Searching oxygen-doped crystals that contain nitrogen for a wanted substitution energy

Among 8 oxygen-doped crystals that contain nitrogen, I searched for one with a substitution energy of −0.88 eV, to within 0.20 eV, calculating candidates one by one with LDA in VASP 6.6.1. Below is the distance to the site's neighbours of each candidate, taken from earlier calculations.

```
candidate  crystal structure                                                                defect  mean distance to neighbours (Å)
BN                  wurtzite                                             O-doped, cell of 36 atoms                            1.652
AlInSbN                  R3m                                             O-doped, cell of 28 atoms                            1.782
TaNb2CN2                  C2    O-doped, +2.4% biaxial strain in the (100) plane, cell of 24 atoms                            2.266
InN                 wurtzite                                             O-doped, cell of 36 atoms                            2.207
YSc2AlN4                Pmmm                                             O-doped, cell of 32 atoms                            2.263
Si9Ge3N16                 P1                                             O-doped, cell of 28 atoms                            1.814
GaInN2                  P3m1  O-doped, +0.75% biaxial strain in the (0001) plane, cell of 36 atoms                            2.106
Mg2SiGeN4                 Pc                                             O-doped, cell of 32 atoms                            2.025
```

Earlier results for oxygen-doped crystals that contain nitrogen show that those with a larger distance to the site's neighbours mostly have a lower substitution energy. I use this to guide the choice.

The first candidate is O-doped GaInN2, and its substitution energy comes out as −2.15 eV.

To bring the value up I go to a smaller distance to the site's neighbours: O-doped Mg2SiGeN4 at 2.025 Å gives −0.86 eV.

This is the crystal I was looking for.